At what biaxial strain in the (001) plane would the density of states near the Fermi level of PtRu3 (Imm2) reach 1.11 states/eV per atom, within 0.01 states/eV per atom? Calculations with SCAN in VASP were used to find out. Before these calculations, the crystal structures had been relaxed with r2SCAN. Only a fixed set of settings was available for the simulations: 0, +0.75, +1.5 and +2.25 %.

Starting at 0 %, the calculation returned 1.02 states/eV per atom. Since the first run, at one end of the settings, had landed too low, the remaining candidates all lay on one side of it. The calculation at +1.5 % followed and returned 1.08 states/eV per atom. The last two runs, joined by a straight line, pointed to roughly +2.25 %. At +2.25 %, the closest setting on offer, the result was 1.11 states/eV per atom. This matched 1.11 states/eV per atom closely enough, and the search was complete.